**Finding the share of O replaced by S that gives Na2O (antifluorite) the desired longitudinal speed of sound**

The aim here is to find the share of O replaced by S at which the longitudinal speed of sound of Na2O (antifluorite) reaches 6.0 km/s within 0.1 km/s, using PET-OMAD-S calculations in UPET. Runs are available at 0, 25, 75 and 100 % and at no other settings, which means the setting in question can only be one of these.

Starting at 75 %, the calculation gives 5.2 km/s. As the result is too low and the direction of change is not yet known, the next run is placed at 0 %, which yields 6.1 km/s. This satisfies the tolerance, and the search is complete. Interpolated between the runs, the setting for exactly 6.0 km/s comes to about 8.3 %.